The task: find, among 9 crystals that contain oxygen, a crystal whose density comes within 0.10 g/cm³ of 5.92 g/cm³. SIESTA computes one candidate after the other with vdW-DF-cx.

The mean atomic mass of every candidate is already known, as the table below lists.

```
candidate	structure	mean atomic mass (u)
La2O3	P-3m1	65
ZrHfO4	I4_1/a	56
Li2NbCo3O8	R-3m	29
Ba3SeO2	I4/mmm	87
Ba2TiTaO6	P4/mmm	60
Al2GaInO6	R3	33
MgTiO3	R-3	24
LiScNbAlO6	Pm	27
Li2BiSbO6	R3	44
```

The search draws on a trend in earlier results for crystals that contain oxygen. Those with a higher mean atomic mass mostly show a higher density.

The search starts with Li2NbCo3O8. Its density is 5.05 g/cm³. To raise the value, we try Li2BiSbO6, with a mean atomic mass of 44 u, which is higher. It returns 5.97 g/cm³. The result meets the target of 5.92 g/cm³, so this crystal is the answer.